For Ba2TiSnO6 (P4/mmm), the strain along [100] under uniaxial stress is sought at which the volume per atom equals 13.56 Å³ to within 0.01 Å³. The runs were made in SIESTA 5.4.2 with PBEsol. Only the settings 0, +1, +2 and +3 % are available for the runs.

A first run was made at 0 %, giving 13.44 Å³. The result so far is too low. Given that stretching a crystal usually gives it more volume, the appropriate next setting is +1 %, and the value obtained with it is 13.52 Å³. The direction of the last step was correct, but it did not go far enough. At +2 %, further on, 13.59 Å³ was obtained. Between the neighbouring settings +1 % and +2 %, the results pass the target of 13.56 Å³, yet neither is within the tolerance. It is estimated by linear interpolation that the target is reached at about +1.6 %. The closest value obtained is 13.59 Å³, with +2 %.

The table below lists every run described above, in chronological order.

| strain (%) | volume per atom (Å³) |
|---|---|
| 0 | 13.44 |
| 1 | 13.52 |
| 2 | 13.59 |